# Biaxial strain in the (0001) plane as a handle on the in-plane stress of CdZnS2 (P3m1)

We look for the biaxial strain in the (0001) plane that gives CdZnS2 (P3m1) an in-plane stress of 1.2 GPa, within 0.3 GPa, using PBEsol calculations in SIESTA. You may choose from -2.4, -1.2, +1.2 and +2.4 %, and no other settings are possible.

Starting at −1.2 %, the result is −1.4 GPa. So far the result is too low, and it is known that more stretching needs more tensile stress. The search therefore continues with +2.4 % and obtains 2.4 GPa. From a linear estimate based on the last two runs, the target lies near +1.3 %. The closest setting we can use is +1.2 %, giving 1.3 GPa. With this, the result is within the tolerance and we stop after three runs.